### Screening crystals of two elements for a target formation energy

Among 15 crystals of two elements, one with a formation energy of 0.4301 eV/atom, within 0.0900 eV/atom, is sought. Candidates are calculated one at a time with PBE+D3(BJ) in ABINIT 10.8.3.

Values of mean nearest-neighbour distance for the candidates, taken from earlier calculations:

| candidate | mean nearest-neighbour distance (Å) |
|---|---|
| MgTe (rock salt) | 2.9389 |
| SiC (zinc blende) | 1.8831 |
| ZnTe (zinc blende) | 2.6368 |
| MgCl2 (CdI2 type) | 2.5036 |
| RbF (zinc blende) | 2.7060 |
| SiSe2 (Ibam) | 2.2945 |
| SiC (P6_3/mmc) | 1.7816 |
| GaSe (P6_3/mmc) | 2.4601 |
| SiC7 (P-43m) | 1.6265 |
| MgI2 (CdI2 type) | 2.9119 |
| SiS2 (CdI2 type) | 2.3038 |
| InSe (rock salt) | 2.9185 |
| GaS (zinc blende) | 2.5236 |
| GaS (rock salt) | 2.6000 |
| InS (C2/m) | 2.5525 |

Among crystals of two elements, those with a larger mean nearest-neighbour distance have mostly had a lower formation energy in earlier results, and the choice of candidates follows this.

Starting with GaSe gives -0.5610 eV/atom. This is too low, so a crystal with a smaller mean nearest-neighbour distance comes next: SiC (zinc blende), with 1.8831 Å. It gives -0.3195 eV/atom. Too low, hence a smaller mean nearest-neighbour distance. SiC7, at 1.6265 Å, gives 0.4061 eV/atom. The value falls inside the tolerance, so the search stops with this crystal.